Calculations with LDA in the unnamed plane-wave code were run one candidate at a time to find which of 13 crystals that contain cobalt had a density of 5.607 g/cm³, within 0.300 g/cm³. The known mean atomic mass of each candidate is given below.

```
candidate	structure	mean atomic mass (u)
Co3Ni4Sn4	P3m1	80.58
TiCoNiSi6	I4mm	37.11
NaCoO2	R-3m	28.48
CoNi3Si8	P4/mmm	38.31
MnCoNiW	Fmmm	89.10
Co7W3Mo3	R3m	96.30
Ti4Co7Ge6	Im-3m	61.16
CoPdIr2Si8	Cmmm	64.54
MnCoRhGe	F-43m	72.35
CoGe	NiAs type	65.78
CoRu3Si8	Pm-3m	48.90
CoSb6Te2	P-62m	116.08
CoSi2	fluorite	38.37
```

Earlier results for crystals that contain cobalt showed that those with a higher mean atomic mass mostly had a higher density, and this guided the choice of candidates. We started with Ti4Co7Ge6, which gave 8.224 g/cm³. That was too high, so a crystal with a lower mean atomic mass came next: TiCoNiSi6, whose mean atomic mass was 37.11 u. It gave 4.537 g/cm³. From the last two results, a linear estimate pointed to a mean atomic mass of about 44.09 u. Among the remaining candidates, CoRu3Si8 was closest, with 48.90 u, and its result was 5.812 g/cm³. With this result close enough to 5.607 g/cm³, the search among the crystals was complete.